This entry records the search for the strain along [100] under uniaxial stress at which the volume per atom of Sr4Ti3O10 (I4/mmm) reaches 12.805 Å³, within 0.007 Å³. Each run is a rigid-ion Morse calculation performed in LAMMPS. Calculations are available only at the following settings: -1.6, -0.8, 0, +0.8 and +1.6 %.

The search begins at 0 %, where the result is 12.821 Å³. So far the result is too high. It is known that stretching a crystal usually gives it more volume. The search therefore moves to −0.8 %, which yields 12.784 Å³. No available setting meets the tolerance. The target of 12.805 Å³ lies between the results for the neighbouring settings −0.8 % and 0 %, but neither is close enough. The closer of the two is 0 %, with 12.821 Å³. Linear interpolation between the two results reaches the target at about −0.35 %.